Goal: a volume per atom of 10.47 Å³ for RuO2 (rutile), within 0.03 Å³, by choice of biaxial strain in the (001) plane. The runs are done with GFN1-xTB in tblite 0.8.0. Only the settings -2.4, -1.2, 0, +1.2 and +2.4 % are available for runs.

A first run at +2.4 % returns 10.87 Å³. The value so far is too high. Since stretching a crystal usually gives it more volume, the next run uses +1.2 %. It gives 10.72 Å³. A straight line through the last two runs reaches the target at about −0.8 %. The nearest available setting is −1.2 %, which gives 10.40 Å³. The target is bracketed by −1.2 % and +1.2 %. A run at 0 % gives 10.56 Å³. No available setting meets the target of 10.47 Å³. It lies between the results for the neighbouring settings −1.2 % and 0 %, but both miss the tolerance. The best of the two is −1.2 %, which gives 10.40 Å³. Linear interpolation places the target near −0.7 %.